## Going through crystals with the rock-salt structure for one with the wanted density

We want a crystal with a density of 2.758 g/cm³, within 0.200 g/cm³, from a list of 12 crystals with the rock-salt structure. Method: PBE0, program: unnamed code, one candidate per run.

For guidance, the mean atomic mass of each candidate, already known:

```
candidate  mean atomic mass (u)
KCl                        37.3
PbTe                      167.4
CsH                        67.0
NaI                        74.9
RbH                        43.2
RbBr                       82.7
SnO                        67.4
SrTe                      107.6
CdS                        72.2
KI                         83.0
GaAs                       72.3
NaF                        21.0
```

The choice is guided by earlier results for crystals with the rock-salt structure, where a higher mean atomic mass mostly came with a higher density.

Run 1 is GaAs, and the density comes out as 6.374 g/cm³.

Since the value exceeds the target, the next candidate is NaF, whose mean atomic mass is lower at 21.0 u. Its result is 2.792 g/cm³.

That matches 2.758 g/cm³ within the tolerance, so this is our crystal.